**Finding a target band gap among crystals of three elements**

Among 10 crystals of three elements, we look for one whose band gap equals 1.09 eV, within 0.10 eV, calculating one candidate after another with PBEsol in SIESTA. A relaxation with r2SCAN precedes these calculations and supplies the crystal structures. The mean atomic mass of each candidate is already known and appears in the table below.

| candidate | mean atomic mass (u) |
|---|---|
| NaTaO3 (Pnma) | 50.39 |
| MgCd2Se3 (P3m1) | 81.01 |
| Sr2HfO4 (I4/mmm) | 59.68 |
| TiSi3O8 (P-4m2) | 21.68 |
| TiGe3O8 (Pmmm) | 32.81 |
| PdMoGe (P4/nmm) | 91.67 |
| Li3MgGa4 (P-4m2) | 40.50 |
| WMoS6 (P4/mmm) | 59.02 |
| LuGa5Co (P4/mmm) | 83.22 |
| NaNbO3 (Amm2) | 32.78 |

Earlier results for crystals of three elements show that those with a higher mean atomic mass mostly have a smaller band gap. This guides the choice of the next candidate.

The first candidate is LuGa5Co, with a band gap of 0.00 eV. This is too low, so the next candidate has a lower mean atomic mass: Sr2HfO4, at 59.68 u. It gives 3.60 eV. From a straight line through the two latest points, the target lies at a mean atomic mass of about 76.09 u. Among the rest, MgCd2Se3 with 81.01 u is closest. It returns 1.02 eV. This crystal matches the target of 1.09 eV, so no further candidate is needed.